The aim was to find the strain along [11-20] under uniaxial stress that brings the volume per atom of Sr3P2O8 (R-3m) to 12.563 Å³, within a tolerance of 0.009 Å³, on the basis of WC calculations carried out in SIESTA. Runs can be carried out only at -1, 0, +1 and +2 %, with no intermediate settings.

Starting at +2 %, we obtain 12.623 Å³. It is known that stretching a crystal usually gives it more volume. As the value reached so far is too high, the search moves to the side this points to, where 0 % gives 12.504 Å³. A straight line through the last two runs reaches the target at about +1.0 %. The nearest available setting is +1 %, which gives 12.560 Å³. With this result inside the tolerance, the search stops, having taken three runs in total.